Goal of this workflow: among 11 crystals that contain iron, find one whose net spin moment per atom is within 0.050 μB of 0.984 μB. The candidates are calculated one at a time in the unnamed code at the r2SCAN level. The geometries going into these calculations come from a prior relaxation with PBEsol.

For reference, the candidates and their densities of states near the Fermi level from earlier calculations are:

| candidate | DOS within 0.2 eV of the Fermi level (states/eV per atom) |
|---|---|
| FeCoB2 (I-4m2) | 0.313 |
| Fe4CoPt5 (P4/mmm) | 0.586 |
| Fe2CoNiB2 (Fmm2) | 0.566 |
| MnFeNi3Pd3 (Pmmm) | 0.462 |
| Fe3Sn (Fm-3m) | 0.802 |
| FeGe (P2_13) | 0.744 |
| TaFeGe (P-62m) | 0.655 |
| FeCo2Pt (Pmmm) | 0.810 |
| FeCo5 (P-6m2) | 0.820 |
| Sc2AlFeO6 (Fm-3m) | 0.337 |
| GaFe2BiO6 (R3) | 0.323 |

Earlier results for crystals that contain iron show that those with a higher density of states near the Fermi level mostly have a larger net spin moment per atom. This guides which candidate to try next.

For FeCo5, the first candidate, we get 1.902 μB. That is too high, so we move to a crystal with a lower density of states near the Fermi level: Fe2CoNiB2, at 0.566 states/eV per atom. It gives 1.019 μB. The result lies within the tolerance, which makes this crystal the answer.